The task is to find the strain along [001] under uniaxial stress at which SiGe5N8 (Pm) has a volume per atom of 12.01 Å³, to within 0.01 Å³. The volume per atom is calculated with PBEsol in the unnamed code. Calculations can only be carried out at the following settings: -0.75, 0, +0.75 and +1.5 %.

The search begins with a run at 0 %, which gives 12.05 Å³. It is known that stretching a crystal usually gives it more volume. Since the value so far is too high, this points the search toward −0.75 %, and that setting gives 12.01 Å³. No more runs are needed, since this result is within the tolerance of the target.